**The transverse speed of sound of crystals of four elements: looking for a target value**

The question in this section is which of 16 crystals of four elements has a transverse speed of sound of 3.22 km/s, to within 0.10 km/s. The transverse speed of sound was calculated one candidate at a time with PBE in the unnamed code.

The table below gives the mean atomic mass of every candidate, which was known beforehand.

```
candidate	structure	mean atomic mass (u)
ScBSO2	Cc	23.96
ZnBe3Se3S	R3m	45.17
ZnHgTeS	P-4m2	106.41
TaNbAg2O6	P4/m	58.56
GaBPN	P3m1	31.38
Ga4SbAs2P	P-42m	72.68
Zn3CdSeS3	Amm2	60.46
BaHfSO2	P4/mmm	75.98
ZnCd2Se2S	I-4m2	80.03
Be2Al3GaO8	Pm	21.19
CaLaTi2O6	Fm-3m	37.07
Na2TaNbO6	P4/m	41.58
Ba3Zr2SnO9	Cmmm	57.14
BaSrZr2O6	Pmm2	50.34
Li4Ag4SO3	Imm2	44.94
AlInBiAs	R3m	106.43
```

Previous results indicate that, for crystals of four elements, those with a higher mean atomic mass tend to have a lower transverse speed of sound. I used this to select the candidates.

For the first candidate, AlInBiAs, the transverse speed of sound is 2.01 km/s. The result falls short of the target, so BaHfSO2 was chosen for its lower mean atomic mass (75.98 u). It gives 3.20 km/s. This is within the tolerance, so this crystal is the one that was being looked for.